### Finding the share of Se replaced by Te that gives MgSe (rock salt) the volume per atom I want

Which share of Se replaced by Te brings the volume per atom of MgSe (rock salt) to 22.24 Å³, within 0.30 Å³, can be answered with r2SCAN calculations in the unnamed code, and that is what was done here. We can run the calculation at 0, 25, 50, 75 and 100 % and at no other setting.

A first calculation at 100 % comes out at 26.32 Å³. The first run used the setting at the very end of the range, and its result was too high, so the search continued with the settings on the only side left, beginning with 50 %. It gave 23.53 Å³. Drawing a straight line through the two most recent points puts the target near 27 %, so the next run is at 25 %, the closest setting available, and it yields 22.04 Å³. That meets the target within the tolerance, so we can stop here.